The aim here is to find the strain along [0001] under uniaxial stress at which BeO (wurtzite) has a volume per atom of 6.974 Å³, within 0.008 Å³. The calculations use PBE in VASP 6.6.1. Runs exist for -3.6, -2.4, -1.2 and 0 % and for no other settings.

The first run, at −3.6 %, gives 6.860 Å³. The value so far is too low. Since stretching a crystal usually gives it more volume, the next setting to try is −1.2 %, which gives 6.968 Å³. That counts as a match for the target, and the search ends here after two runs.